To determine at which pressure the lattice parameter c of TaNbC2 (P-6m2) comes to 4.3463 Å (within 0.0040 Å), we performed a series of PBE calculations with GPAW. Runs can be carried out only at 0, 5, 10 and 20 GPa, with no intermediate settings.

Starting at 5 GPa, we obtain 4.4065 Å. So far the value is too high. It is known that pressure usually shortens the lattice parameters, and the search therefore continues with 10 GPa, for which we obtain 4.3848 Å. From a straight line through the last two points, the target should lie at roughly 18.9 GPa. The run at 20 GPa, the nearest setting available, yields 4.3453 Å. The result lies close enough to 4.3463 Å to fall within the tolerance, and no further runs are needed.